Problem: determine the pressure that gives ScB2 (P6/mmm) a minimum optical phonon frequency of 429 cm⁻¹ ± 1 cm⁻¹. Method: PBEsol, as run in CP2K. Only the settings 0, 1.5, 3 and 6 GPa can be computed.

We begin at 0 GPa, which yields 425 cm⁻¹. Since the first run sat at the end of the available range and fell short of the target, the remaining candidates all lie on one side. 3 GPa is taken next and yields 434 cm⁻¹.

From a linear estimate based on the last two runs, the target should be reached at roughly 1.3 GPa. The nearest available setting is 1.5 GPa, so the next run is made there. It gives 429 cm⁻¹. This agrees with the target of 429 cm⁻¹ to within the tolerance, which ends the search after three runs.